This search goes through 10 crystals of space group Pm that contain germanium looking for a density of 8.226 g/cm³ within 0.200 g/cm³. The density of each candidate comes from a separate PBEsol calculation in VASP. To guide the choice, here is the known mean atomic mass of each candidate.

| candidate | mean atomic mass (u) |
|---|---|
| Zr3Si2GeN8 | 37 |
| PtIr3Ge4 | 133 |
| Ni2Ru2SiGe3 | 71 |
| Ru2W2Si7Ge | 70 |
| Zr3TaSi3Ge | 76 |
| ZrNiPt2Ge4 | 104 |
| CoPd3Si3Ge | 67 |
| Co3NiSi3Ge | 49 |
| Si4Ge3C | 43 |
| NiPd3Si2Ge2 | 72 |

Previous results for crystals of space group Pm that contain germanium show density mostly increasing with mean atomic mass, so the candidates are chosen with that in mind. Our first calculation is for Zr3Si2GeN8, with a result of 4.491 g/cm³. Since we fell short, the next choice is NiPd3Si2Ge2, with a higher mean atomic mass of 72 u. Its result is 8.274 g/cm³. So NiPd3Si2Ge2 is the crystal we were looking for, with a value of 8.274 g/cm³, found in two runs.